The task is to find the strain along [001] under uniaxial stress at which BiSb (P2_1/m) has a density of 8.22 g/cm³, within 0.01 g/cm³. Calculations with PBE+D3 in VASP 6.6.1 provide the answer. You can run the calculation only at -3, -2, -1 and 0 %.

The first run, at 0 %, gives 8.18 g/cm³. So far the result is too low. We know that stretching a crystal usually lowers its density. This tells us which side to search, and the next run uses -1 %, which gives 8.24 g/cm³. None of the available settings works. The results for -1 % and 0 % enclose the target of 8.22 g/cm³, and both lie outside the tolerance. Of the two, -1 % comes closest with 8.24 g/cm³. A linear estimate places the target at about -0.7 %.